Setting the transverse strain of CdPbTeSe (R3m) by varying the strain along [0001] under uniaxial stress

The aim of this part is to find the strain along [0001] under uniaxial stress at which the transverse strain of CdPbTeSe (R3m) reaches −0.27 %, to within 0.05 %, using PET-OMat-S calculations in UPET. Only the settings -1.6, -0.8, +0.8 and +1.6 % were available for the runs.

I started with a run at −1.6 %, which gives 0.55 %.

Physics gives a clear hint here: a crystal that is stretched in one direction usually shrinks across it. With the value too high, the next setting to try was +0.8 %, and it produced −0.28 %.

This is close enough to the target of −0.27 %, so the search ended after two runs.